## Matching a set volume per atom for Ag2Au3Sn (C2/m) by varying the biaxial strain in the (001) plane

This entry records a search for the biaxial strain in the (001) plane that brings the volume per atom of Ag2Au3Sn (C2/m) to 18.47 Å³, with a tolerance of 0.01 Å³. Each run uses PET-MAD-S 1.6 in UPET 0.3.1. Calculations are available only at -1.5, -1, -0.5 and 0 %.

The first run, at 0 %, gives 18.69 Å³. At this stage the result is too high. It is known that stretching a crystal usually gives it more volume, so the search moved to -1 %, which gave 18.54 Å³. A linear estimate from the last two runs puts the target at roughly -1.47 %. The closest setting available is -1.5 %, and it gives 18.47 Å³. That is close enough to the target of 18.47 Å³, and the search stops after three runs.

For reference, the runs are summarised here in the sequence in which they were made.

| strain (%) | volume per atom (Å³) |
|---|---|
| 0 | 18.69 |
| -1 | 18.54 |
| -1.5 | 18.47 |